Search over biaxial strain in the (001) plane for a target density of ZrHfO4 (P-4m2)

Using UPET 0.3.1 with PET-MAD-S 1.6, we change the biaxial strain in the (001) plane for ZrHfO4 (P-4m2) until its density lies within 0.1 g/cm³ of 8.4 g/cm³. Runs can be done only at -1, 0, +1 and +2 %.

The run at 0 % comes first and returns 8.2 g/cm³.

So far the result is too low, and stretching a crystal usually lowers its density. The search therefore moves to -1 % and obtains 8.4 g/cm³.

The result is close enough to 8.4 g/cm³, and the search ends here.